At which biaxial strain in its plane does the film height of Sn2TeSe (single layer) come to 9.421 Å, to within 0.001 Å? This is answered here by r2SCAN calculations using VASP. No settings other than -2.4, -1.2, 0, +1.2 and +2.4 % are available for runs.

A first calculation is made at 0 %, with the result 9.370 Å. As the result is too low and a single run does not indicate the direction, a second calculation is performed at +1.2 %, yielding 9.421 Å. The result agrees with the target, 9.421 Å, to within the tolerance. The search is therefore stopped.